The question here is which biaxial strain in the (001) plane gives Sc5Al3N8 (Pm) a density of 4.277 g/cm³, to within 0.008 g/cm³. Calculations with PET-OMat-S, run in UPET, are used to answer it. We can perform runs at -2.4, -1.6, -0.8 and 0 %, but at no other settings.

The first run, at -2.4 %, gives 4.334 g/cm³. The present result is too high, and stretching a crystal usually lowers its density. This points to -0.8 % as the next setting. There the value comes out at 4.221 g/cm³. A linear estimate from the last two points puts the target near -1.59 %, so the run is made at -1.6 %, the closest setting available, and gives 4.277 g/cm³. This value satisfies the tolerance, so the protocol stops at this point.